## Worked exercise: screening crystals of space group Pmm2 for a given shear modulus

The exercise asked which of 10 crystals of space group Pmm2 had a shear modulus of 53.7 GPa, within 0.7 GPa. The shear modulus was calculated with EAM in LAMMPS, one candidate at a time. Earlier calculations had given the volume per atom for every candidate. These values are collected in the following table.

\begin{tabular}{lr}
\hline
candidate & volume per atom (Å³) \\
\hline
Fe3CoNi5Pd3 & 12.2 \\
FeCoNi2PdPt3 & 12.8 \\
FeCo2Pd & 12.2 \\
Fe2Ni4PdPt & 11.9 \\
Fe2Co2Ni3Pt & 11.4 \\
Fe2PdPt & 12.9 \\
AlCoNiPt & 13.1 \\
TiCu6W & 13.3 \\
Fe4Ni2PdPt & 12.1 \\
FeNiCuPd & 12.5 \\
\hline
\end{tabular}

For crystals of space group Pmm2, earlier results indicated that a larger volume per atom mostly went with a lower shear modulus. We used this to choose among the candidates.

For the first candidate, TiCu6W, the calculation gave 37.3 GPa.

The value lay below the target, so the search moved to a smaller volume per atom. For Fe2Ni4PdPt, with 11.9 Å³, the calculation gave 53.9 GPa.

The result was within the tolerance of the target, which identified this crystal as the one sought.